# Screening of crystals of space group R3m for a target transverse speed of sound

The question addressed is which of 11 crystals of space group R3m has a transverse speed of sound of 3.2 km/s, within 0.1 km/s. The transverse speed of sound is calculated one candidate at a time with MACE-MPA-0 in MACE.

Earlier calculations provide the volume per atom of every candidate, as shown below.

```
candidate   volume per atom (Å³)
WSiC2                       11.5
YScIn2N4                    13.2
HfTi2Nb2N5                  10.5
HfWSnC                      16.0
Si9Ge                       20.7
Ti3Nb2C2N3                  10.3
AlNiCu2                     12.3
Ga5As2P2N                   20.1
CdSnPb2Se4                  27.8
ZrHf4C4O                    12.5
TlCdSbS                     32.5
```

The selection is guided by a trend seen in earlier results for crystals of space group R3m: where the volume per atom is larger, the transverse speed of sound is mostly lower.

A first calculation was made for AlNiCu2, giving 2.7 km/s. Since the result was too low, Ti3Nb2C2N3 was chosen next for its smaller volume per atom of 10.3 Å³. A value of 5.0 km/s was obtained. A straight line through the last two results puts the target at a volume per atom of about 11.9 Å³. Of the remaining candidates, WSiC2 comes nearest (11.5 Å³), and it gave 3.2 km/s. This crystal is therefore taken to be the one sought, and the search is concluded after three runs.